The target is a density of 7.899 g/cm³ for TiCoCu2 (P4mm), with a tolerance of 0.007 g/cm³. The setting varied is biaxial strain in the (001) plane, and each point is calculated with PBEsol in Quantum ESPRESSO. Runs are restricted to 0, +0.5, +1 and +1.5 %, with no intermediate settings possible.

Starting from 0 % gives 8.049 g/cm³.

The value so far is too high. Since stretching a crystal usually lowers its density, the next run uses +1 %, which gives 7.953 g/cm³.

By a linear estimate, the target lies at about +1.56 %. The next run uses +1.5 %, the nearest available, and gives 7.900 g/cm³.

The tolerance is met, and the search concludes.